Search over 11 crystals of space group I4/mmm that contain palladium for a density of states near the Fermi level of 1.462 states/eV per atom, to within 0.040 states/eV per atom. Calculations: LDA in VASP, one crystal at a time. These calculations use geometries relaxed earlier with r2SCAN.

The mean atomic mass of each candidate is already known:

| candidate | mean atomic mass (u) |
|---|---|
| Zr2Pd | 96 |
| AuPd3 | 129 |
| SrPd2P2 | 72 |
| LaPd2Ge2 | 99 |
| CaPd2Ge2 | 80 |
| SrPd2Ge2 | 89 |
| SrPd2As2 | 90 |
| PdPt2 | 166 |
| FeCo2Pd | 70 |
| MgPd3 | 86 |
| CaPd2As2 | 81 |

Earlier results for crystals of space group I4/mmm that contain palladium show that those with a higher mean atomic mass mostly have a higher density of states near the Fermi level. Used this to choose the next candidate.

Started with MgPd3. Its density of states near the Fermi level comes out at 0.887 states/eV per atom. The value is too low, so the next pick has a higher mean atomic mass. AuPd3, with 129 u, gives 1.434 states/eV per atom. Match found: this is the crystal that was looked for. Search closed.